The goal is to find the thickness of a film with (0001) faces that brings the minimum direct gap of GeO2 (P3_121) to 3.55 eV, with a tolerance of 0.06 eV. Each run is a PBE calculation in GPAW. The settings you can choose from are 5.8, 7.7, 9.6 and 11.6 Å, and nothing in between can be run.

At 7.7 Å, the first calculation gives 2.59 eV. Too low so far. Since one run says nothing about the direction, we add a run at 5.8 Å. It gives 1.91 eV.

The result moved away from the target, so we switch sides and calculate at 11.6 Å. It gives 3.57 eV. We are within the tolerance now, so the search stops here after three runs.